The aim was to find the shear strain between [110] and [001] at which the mean nearest-neighbour distance of SiO2 (rutile) reached 1.737 Å, within 0.001 Å. This was determined by calculations with BKS in LAMMPS. No settings other than 0, +1.5, +3 and +4.5 % could be used for the runs.

Starting at 0 %, the calculation gave a value of 1.754 Å. Because the opening run sat at an extreme of the range and its result exceeded the target, the search continued from the one side left open. Setting +1.5 % was tried next and yielded 1.748 Å. From a linear estimate based on the last two runs, the target was expected at about +4.2 %. The next run, at +4.5 %, gave 1.735 Å. As the target was between the results obtained at +1.5 % and +4.5 %, the setting +3 % was tried next, giving 1.741 Å. The target of 1.737 Å lay between the results for the neighbouring settings +3 % and +4.5 %, but neither came within the tolerance. The closer of the two was +4.5 %, with 1.735 Å. A straight-line interpolation between the two results placed the target at about +4.0 %.

The runs were made in the order shown in the table below.

| strain (%) | mean nearest-neighbour distance (Å) |
|---|---|
| 0 | 1.754 |
| 1.5 | 1.748 |
| 4.5 | 1.735 |
| 3 | 1.741 |